For MgO (rock salt) we seek the strain along [111] under uniaxial stress that brings its minimum direct gap to 4.66 eV, allowing a tolerance of 0.01 eV. The calculations are run with optPBE-vdW in VASP 6.6.1. The settings at which a run can be made are 0, +0.75, +1.5 and +2.25 %, and none besides.

A first calculation at 0 % yields 4.73 eV. The opening run, at an extreme setting, gave too high a value. That leaves settings on a single side. Next is +0.75 %, with a result of 4.66 eV. This is within the tolerance, so the search stops here.